**The lattice parameter c of Co3Ir (Cmmm) as a function of share of Co replaced by Zn: work so far**

At which share of Co replaced by Zn does Co3Ir (Cmmm) reach a lattice parameter c of 2.609 Å, within 0.001 Å? We settle this with CHGNet 0.3.0 calculations done in the chgnet package. The calculations can be done at 0, 4.17, 8.33 and 16.67 % and at no other settings.

At 4.17 %, the starting point, the result is 2.599 Å. The result falls short of the target, but one run alone cannot show which way to move. We therefore ran 16.67 %, which gives 2.617 Å. A linear estimate from the two most recent runs gives about 11.1 %. The nearest available setting is 8.33 %, which yields 2.609 Å. The value is within the tolerance, and we stopped the search at this point, after three runs in total.